**Crystals that contain barium: selecting by band gap**

Which of these 10 crystals that contain barium has a band gap of 1.59 eV, within 0.10 eV? Each candidate is calculated in turn, with LDA (VWN) in FLEUR. The crystal structures were relaxed beforehand with a different method, PBEsol.

Candidates and their known mean atomic mass:

```
candidate,structure,mean atomic mass (u)
Ba2MgWO6,Fm-3m,57.88
BaCaZr2O6,Cmmm,45.59
Ba2TiRuO6,Fm-3m,51.96
BaRu2As2,I4/mmm,97.86
Ba4Sr2H3N3,C2/m,64.13
BaSrRu2O6,Fm-3m,52.31
Ba2NaBrO6,Fm-3m,47.35
BaZrAl2O6,P4/mmm,37.85
Ba2Sb,I4/mmm,132.14
BaMn2As2,I4/mmm,79.41
```

The choice rests on earlier results for crystals that contain barium. In these, the band gap mostly falls as the mean atomic mass rises.

The search begins with Ba2Sb, whose band gap is 0.00 eV. The last result is too low. So a crystal with a lower mean atomic mass is next: BaRu2As2, with 97.86 u. It gives 0.00 eV. Too low. Next comes a crystal with a lower mean atomic mass, Ba2MgWO6 (57.88 u). Result: 2.85 eV. The last two results define a straight line. It meets the target near a mean atomic mass of 75.56 u. Closest left: BaMn2As2, at 79.41 u, giving 0.00 eV. From the last two results, a straight line gives a mean atomic mass of about 67.40 u. The candidate Ba4Sr2H3N3, at 64.13 u, is nearest. It gives 1.65 eV. This crystal matches the target 1.59 eV. The search stops after five runs.